The aim was to find the pressure at which SiC (zinc blende) attained a lattice parameter a of 4.310 Å within 0.003 Å. Calculations were performed with PET-MAD-S 1.6 in UPET. Only the settings 0, 2.5, 5, 7.5 and 10 GPa were available for the calculations.

The search began at 0 GPa, which gave 4.358 Å. It is known that pressure usually shortens the lattice parameters. As the current value was too high, 2.5 GPa was tried next and yielded 4.341 Å.

A linear estimate from the last two runs placed the target near 7.1 GPa. The run at 7.5 GPa, the closest available setting, yielded 4.309 Å. This value fell within the tolerance, so the search was concluded after three runs.

The runs described above were made in the order shown below.

| pressure (GPa) | a (Å) |
|---|---|
| 0 | 4.358 |
| 2.5 | 4.341 |
| 7.5 | 4.309 |